We want the strain along [001] under uniaxial stress at which TaNb5N6 (Imm2) has a volume per atom of 10.737 Å³, to within 0.009 Å³, and we find it with r2SCAN calculations in VASP. Runs are possible at -3, -2, -1 and 0 %, and at no other settings.

At 0 %, the first calculation comes out at 10.854 Å³.
Physics gives a clear hint here, since stretching a crystal usually gives it more volume. As the value so far is too high, the next step is −1 %, which yields 10.791 Å³.
A straight line through the last two runs reaches the target at about −1.9 %. The nearest available setting is −2 %, which gives 10.732 Å³.
This meets the target of 10.737 Å³ within the tolerance, so no further runs are needed. In all, the search took three runs.